The target was a strain normal to the plane of 1.32 %, within 0.20 %, for Ti3VSi2Ge2 (Pmmm), to be reached by choosing the biaxial strain in the (001) plane. The calculations were done with r2SCAN in the unnamed plane-wave code. No runs were possible at settings other than -1.6, -0.8, +0.8 and +1.6 %.

The starting point was +1.6 %, where the value came out as −1.54 %. At this point the result was too low. It is known that a crystal that is stretched in a plane usually gets thinner across it, so the search moved to −0.8 %. This gave 0.78 %. A straight line through the last two runs reached the target at about −1.36 %. The nearest available setting was −1.6 %, which gave 1.64 %. No setting met the target. The target of 1.32 % lay between the results for the neighbouring settings −1.6 % and −0.8 %, but neither result was within the tolerance. The closest was −1.6 %, with 1.64 %. A straight line between the two results reaches the target at about −1.30 %.